The question now is at which strain along [111] under uniaxial stress the uniaxial stress of ScN (rock salt) reaches −4.6 GPa, to within 0.8 GPa. I answer it with LDA calculations in Quantum ESPRESSO. Runs are possible at -2, -1, +1 and +2 %, and at no other settings.

To start, I take +2 % and get 8.4 GPa. The value so far is too high. Since more stretching needs more tensile stress, I move to +1 %, which gives 4.2 GPa. Drawing a straight line through the last two results, I expect the target near −1.1 %. I take the closest available setting, −1 %, and get −4.2 GPa. The result lies within the tolerance of the target, so I am done after three runs.